We searched for the share of Zr replaced by Hf that brought the lattice parameter c of Zr2As3P (Pm) to 8.929 Å, within 0.001 Å, using PET-OMAD-S calculations in UPET. Runs could be carried out only at 0, 6.25, 12.5 and 25 %.

The first run, at 25 %, gave 8.917 Å. The opening run sat at one end of the range of settings, and its result was too low. That left settings on one side only, and the run at 6.25 % that followed gave 8.937 Å.

A straight line through the last two runs reached the target at about 13.7 %. The nearest available setting was 12.5 %, which gave 8.930 Å. This was close enough to the target, and we stopped the search at that point.